Picking out a crystal of wanted minimum direct gap from crystals that contain silicon

The goal is a minimum direct gap of 4.638 eV, within 0.200 eV, among 11 crystals that contain silicon. Each candidate is calculated in turn, using PW91 in PySCF. Before these calculations, the crystal structures were relaxed with PBE.

Known values of mean atomic mass for all candidates:

```
candidate           mean atomic mass (u)
SnSiO4 (Cmmm)                      35.13
K2BaSi4 (Ima2)                     46.84
HfSiO4 (I4_1/amd)                  45.10
SiGe (zinc blende)                 50.36
Si2Ge3 (R3m)                       54.81
ZrSiO4 (I4_1/amd)                  30.55
SiSn3O8 (C2/m)                     42.68
SiGe (Pm)                          50.36
Si5Ge (P31m)                       35.51
SiSn (C2/c)                        73.40
Si4Ge5Sn (I-4m2)                   59.42
```

Earlier results for crystals that contain silicon show that those with a higher mean atomic mass mostly have a smaller minimum direct gap. This guides the choice of candidates. We start with SiGe (zinc blende), which gives 1.442 eV. Below target, so we choose a lower mean atomic mass. ZrSiO4 (30.55 u) gives 4.652 eV. That matches the target of 4.638 eV, and the search among crystals stops here.